Among 10 crystals that contain hafnium, the one with a maximum zone-centre phonon frequency without LO shift of 898.8 cm⁻¹, within 10.0 cm⁻¹, was sought by calculating one candidate after another with PBE in VASP.

Earlier calculations give the mean nearest-neighbour distance of every candidate, and these values are collected in the following table.

```
candidate   structure  mean nearest-neighbour distance (Å)
HfSiO4          I-4m2                                 1.84
HfSi5N8          R-3m                                 1.85
MgHfO3         I4/mcm                                 2.11
HfTiGe2O6       Fm-3m                                 2.13
Y2Hf2O7         Fd-3m                                 2.13
HfSi7C8          P3m1                                 1.91
HfTi4N5          I4/m                                 2.11
Sr2Hf3PbO9     P4/mmm                                 2.24
HfGeO4          F-43m                                 1.80
ZrHfO4          I-4m2                                 2.07
```

Earlier results for crystals that contain hafnium show that those with a larger mean nearest-neighbour distance mostly have a lower maximum zone-centre phonon frequency without LO shift, and this guided the choice of candidates.

1. The search begins with HfTiGe2O6, which gives a maximum zone-centre phonon frequency without LO shift of 869.2 cm⁻¹.
2. To raise the value, the search moves to a smaller mean nearest-neighbour distance and takes MgHfO3 (2.11 Å), which gives 900.8 cm⁻¹.

This is the crystal the search was looking for, so no further candidates were examined.